Matching a target minimum direct gap among crystals of space group P-3m1

Target: a minimum direct gap of 2.5 eV, within 0.1 eV. Candidates: 8 crystals of space group P-3m1. Method: rSCAN in GPAW, one calculation per candidate. The structures used here had been relaxed beforehand with a different method, PBE.

Each candidate's mean atomic mass is already available. Here they are.

```
candidate   mean atomic mass (u)
LiInTl2Cl6                    74
Y2O3                          45
Y2SO2                         48
Sc2InN3                       41
Sc2AlN3                       26
MgPb2Br6                     102
Lu2SO2                        83
Sc2GaN3                       34
```

Among crystals of space group P-3m1, a higher mean atomic mass has mostly gone with a larger minimum direct gap in earlier results. That is used here to pick candidates.

For the first candidate, Sc2AlN3, the calculated minimum direct gap is 2.3 eV.

Below target. Next is Sc2GaN3, chosen for its higher mean atomic mass (34 u), and it gives 2.4 eV.

This crystal fits the target, and the search ends here.